Here the goal is a density of 5.64 g/cm³, to within 0.30 g/cm³, and the candidates are 11 crystals of space group P4/mmm. Using PET-OMAD-S in UPET 0.3.1, we calculate them one at a time.

To guide the search, the mean atomic mass of each candidate is listed below:

```
candidate	mean atomic mass (u)
ZnNiAu2	129.5
Ti3Al5	34.8
KCu4Se3	66.3
La2PTe	109.1
BaSrBi6	184.9
Sr2NbBiO6	57.3
VZn2Au	94.7
CaSnPb2	143.3
Al5Mo3	52.8
RbNaH2	27.6
Sn2SbAs	108.5
```

Previous results give us a rule of thumb for crystals of space group P4/mmm. When their mean atomic mass is higher, their density is mostly higher too, and this guides the choice. La2PTe goes first, and its density comes out at 6.07 g/cm³. The result is above the target, so we turn to a crystal with a lower mean atomic mass, namely VZn2Au (94.7 u), which gives 11.02 g/cm³. The result for VZn2Au moved away from the target, against the rule of thumb, so the mean atomic mass is not all that counts. The search goes on. To bring the value down, a lower mean atomic mass was needed. RbNaH2, at 27.6 u, was calculated and returned 2.20 g/cm³. A linear estimate from the last two results points to a mean atomic mass near 53.8 u. Of those still untested, Al5Mo3 is closest at 52.8 u, and it comes out at 5.86 g/cm³. With this result, the search is over: this is the crystal we wanted, found after four runs.